The biaxial strain in the (001) plane at which the volume per atom of Nb5Ge3 (I4/mcm) equals 16.58 Å³, to within 0.04 Å³, is found by calculations in Quantum ESPRESSO with PBE. The set of settings for which results can be obtained is limited to -2, -1, 0, +1 and +2 %.

At +2 %, the first run yields 17.37 Å³. The current result is too high. It is known that stretching a crystal usually gives it more volume. The search therefore moves to 0 %, which yields 16.96 Å³. Fitting a straight line to the last two runs gives roughly -1.9 %. The closest setting is -2 %, where the value is 16.57 Å³. This meets the target 16.58 Å³ within the tolerance. The search ends, having taken three runs.

For reference, the runs are tabulated here in the order in which they were carried out.

| strain (%) | volume per atom (Å³) |
|---|---|
| 2 | 17.37 |
| 0 | 16.96 |
| -2 | 16.57 |